One at a time, 8 crystals of space group Fm-3m are calculated with rSCAN in GPAW until one has an effective electron mass of 1.150 mₑ, within 0.003 mₑ.

The band gap of the candidates, taken from earlier calculations, is listed below.

| candidate | band gap (eV) |
|---|---|
| Li3P | 1.89 |
| Li3As | 1.57 |
| Cs2TeBr6 | 2.23 |
| Li3Sb | 1.05 |
| Rb2TeBr6 | 2.13 |
| Na2TeBr6 | 2.00 |
| Ba2MgTeO6 | 2.98 |
| Ba2MgWO6 | 3.31 |

Earlier results for crystals of space group Fm-3m show that those with a larger band gap mostly have a larger effective electron mass. This guides the choice. For Li3Sb, the first candidate, the effective electron mass is 0.346 mₑ. Too low. Moving to a larger band gap, the next candidate is Ba2MgWO6 (3.31 eV), which yields 1.152 mₑ. The search therefore ends here with the crystal sought.